## Finding the thickness of a hydrogen-capped film with (010) faces that gives Si7Ge (Cmm2) a chosen band gap

We want the thickness of a hydrogen-capped film with (010) faces at which Si7Ge (Cmm2) has a band gap of 1.678 eV, within 0.040 eV. To find it, runs are made with GLLB-SC in GPAW. The crystal structures had been relaxed beforehand with another method, PBE. Only the settings 4.7, 9.5, 14.2 and 19 Å are available for calculation.

Starting at 9.5 Å, we obtain 1.256 eV.

That is too low, and one run does not show which way to go, so a second run is made at 14.2 Å. It gives 0.925 eV.

The last step led away from the target, so we change direction and run at 4.7 Å. The result is 1.689 eV.

This is within the tolerance of the target, and the search is complete.

For reference, the runs are gathered below in the sequence in which they were performed.

```
thickness (Å)  band gap (eV)
9.5                    1.256
14.2                   0.925
4.7                    1.689
```